### Which thickness of a film with (010) faces gives WSiGe (Pmmn) the wanted mean nearest-neighbour distance

To find the thickness of a film with (010) faces at which the mean nearest-neighbour distance of WSiGe (Pmmn) is 2.56 Å, within 0.01 Å, I ran a series of calculations with r2SCAN in the unnamed plane-wave code. The settings open to us are 4, 8.1, 12.1 and 16.1 Å, and no other values can be run.

To begin with I tried 12.1 Å, which gave 2.59 Å. The value was too high. A single run says nothing about the direction, so the second run went to 8.1 Å, where the result was 2.58 Å. This was in the right direction but still short, so I continued to 4 Å and got 2.56 Å. Since this lies within the tolerance, the search was complete after three runs.